Selecting a crystal with a target work function from films with (11-20) faces that contain arsenic

Which of 12 films with (11-20) faces that contain arsenic reaches a work function of 5.02 eV, within 0.06 eV? To answer this, the work function is calculated with r2SCAN in the unnamed code, one candidate after another.

The mean nearest-neighbour distance of each candidate, known from earlier calculations, is listed in the following table.

| candidate | crystal structure | film | mean nearest-neighbour distance (Å) |
|---|---|---|---|
| NiAs(11-20) | NiAs type | 9.1 Å | 2.3339 |
| Bi2As(11-20) | – | 14 Å, As at the surface | 2.7147 |
| Hf4BiAsP2(11-20) | P-6m2 | 5.6 Å | 2.5383 |
| ZnSnSbAs(11-20) | R3m | 6.4 Å | 2.5570 |
| BaHfAs2(11-20) | R-3m | 6.0 Å | 2.7885 |
| SrPtAs(11-20) | P6_3/mmc | 10.7 Å | 2.6653 |
| CuSiAsS(11-20) | R3m | 5.6 Å | 2.2116 |
| CuGeAsSe(11-20) | R3m | 5.9 Å | 2.3741 |
| Ni2SbAs(11-20) | P-6m2 | 5.6 Å | 2.3917 |
| In4Sb2AsP(11-20) | – | 8 Å, As at the surface | 2.7523 |
| InBiSbAs(11-20) | R3m | 6.2 Å | 2.8132 |
| Ta2AsP(11-20) | P-6m2 | 8.3 Å | 2.5101 |

Among films with (11-20) faces that contain arsenic, a larger mean nearest-neighbour distance has mostly gone together with a smaller work function in earlier results, which provides a guide for the search. The first crystal calculated is Ta2AsP(11-20), which gives 4.36 eV. This falls short of the target, and the search therefore turns to a crystal with a smaller mean nearest-neighbour distance, namely NiAs(11-20) (2.3339 Å). Its result is 5.02 eV. With this result, the crystal in question is identified as the one that was sought, after two runs in total.